# Matching a specified bulk modulus among crystals that contain magnesium

This search determines which of 8 crystals that contain magnesium reaches a bulk modulus of 48.83 GPa within 0.80 GPa. The bulk modulus is obtained with BLYP+D3(BJ) in SIESTA 5.4.2, for one candidate per run.

The volume per atom of each candidate, known from earlier calculations, is listed below.

| candidate | structure | volume per atom (Å³) |
|---|---|---|
| Mg2ZnCdSe4 | P3m1 | 25.76 |
| Mg3TeSeS | Imm2 | 26.50 |
| Mg3Sb2 | P-3m1 | 24.98 |
| Mg2Si | antifluorite | 20.31 |
| MgTe | rock salt | 25.25 |
| Mg3As2 | P-3m1 | 20.18 |
| Mg2ZnCdTe4 | P3m1 | 32.17 |
| Mg3Bi2 | P-3m1 | 26.84 |

Among crystals that contain magnesium, a larger volume per atom has mostly gone with a lower bulk modulus in earlier results. The next candidate is chosen on this basis.

The search begins with Mg2ZnCdSe4, which gives 53.97 GPa. To lower the result, Mg3Bi2 is chosen, whose volume per atom is larger (26.84 Å³). Its value is 43.22 GPa. The two most recent results, on a straight line, reach the target at a volume per atom of approximately 26.28 Å³. Calculated next: Mg3TeSeS (26.50 Å³), with 48.60 GPa. This crystal is the one sought, and the search ends.